**ZrHf (WC type): volume per atom against pressure**

For ZrHf (WC type), the pressure is adjusted until the calculated volume per atom lies within 0.1 Å³ of 22.0 Å³. All runs use PBE in VASP. Only the settings 0, 1.5, 3, 4.5 and 6 GPa can be computed.

A first calculation at 3 GPa returns 22.3 Å³. The setting 4.5 GPa is chosen next, since the value so far is too high and pressure lowers the volume per atom. The calculation at 4.5 GPa gives 22.0 Å³. The result lies within the tolerance, so the search ends here.